Search among crystals of four elements for a target mean nearest-neighbour distance

Aim of this series: pick out, from 15 crystals of four elements, a crystal with a mean nearest-neighbour distance of 1.9902 Å within 0.0300 Å, calculating one candidate at a time with PBEsol in the unnamed code.

Candidates, with their mean atomic mass already known:

```json
[
  {"candidate": "KLi3PbO4", "structure": "P-1", "mean atomic mass (u)": 37},
  {"candidate": "MnFe3CoNi3", "structure": "Amm2", "mean atomic mass (u)": 57},
  {"candidate": "Si2Ge3SnN8", "structure": "Pm", "mean atomic mass (u)": 36},
  {"candidate": "YAl2InO6", "structure": "Cm", "mean atomic mass (u)": 35},
  {"candidate": "LaTiAl2O6", "structure": "P4/nbm", "mean atomic mass (u)": 34},
  {"candidate": "SnPbTeO2", "structure": "I4mm", "mean atomic mass (u)": 97},
  {"candidate": "Sc2Al2SiC2", "structure": "R3m", "mean atomic mass (u)": 28},
  {"candidate": "AlGaInSb3", "structure": "Cm", "mean atomic mass (u)": 96},
  {"candidate": "Na3LiCu4O4", "structure": "Imm2", "mean atomic mass (u)": 33},
  {"candidate": "Sr2VSbO6", "structure": "Amm2", "mean atomic mass (u)": 44},
  {"candidate": "Zn2Sn2As3P", "structure": "C2", "mean atomic mass (u)": 78},
  {"candidate": "CsK3I2Cl2", "structure": "I4/mmm", "mean atomic mass (u)": 72},
  {"candidate": "Cd4HgTe4Se", "structure": "R3m", "mean atomic mass (u)": 124},
  {"candidate": "AlGaIn2Sb4", "structure": "Cm", "mean atomic mass (u)": 102},
  {"candidate": "NaLi3PbO4", "structure": "P-1", "mean atomic mass (u)": 35}
]
```

The next candidate was chosen using earlier results for crystals of four elements, in which a higher mean atomic mass mostly came with a larger mean nearest-neighbour distance. The first crystal calculated was Zn2Sn2As3P, with a result of 2.4359 Å. Above target, so the search went to Sr2VSbO6, whose mean atomic mass of 44 u is lower. Result: 1.9909 Å. The value fell within the tolerance, so the search ended with this crystal.